This part records a search among 9 crystals that contain germanium for an effective hole mass of 1.52 mₑ, within 0.01 mₑ. Each candidate was calculated on its own with LDA+U in SIESTA. The structures used here had already been relaxed with r2SCAN. From earlier calculations I already have the band gap of every candidate. They are listed here:

| candidate | band gap (eV) |
|---|---|
| ZrSi2GeO8 (P-1) | 2.35 |
| Ge3SnO8 (C2/m) | 1.02 |
| TiGe3O8 (C2/m) | 1.95 |
| HfSi2GeO8 (P-1) | 2.56 |
| ZrHfGe2O8 (Cm) | 3.68 |
| Si2GeSnO8 (P-1) | 2.38 |
| TiSi2GeO8 (P-1) | 1.93 |
| HfGe3O8 (C2/m) | 1.79 |
| SiGe3O8 (C2/m) | 2.12 |

The choice of candidates follows earlier results for crystals that contain germanium: there, those whose band gap is larger mostly have an effective hole mass that is larger as well.

The first candidate was Si2GeSnO8. Its effective hole mass came out as 1.35 mₑ. Since the result was too low, the next candidate needed a larger band gap. I chose HfSi2GeO8, with 2.56 eV, and got 1.52 mₑ. The value is close enough to 1.52 mₑ, so this crystal is the one I wanted, found after two runs.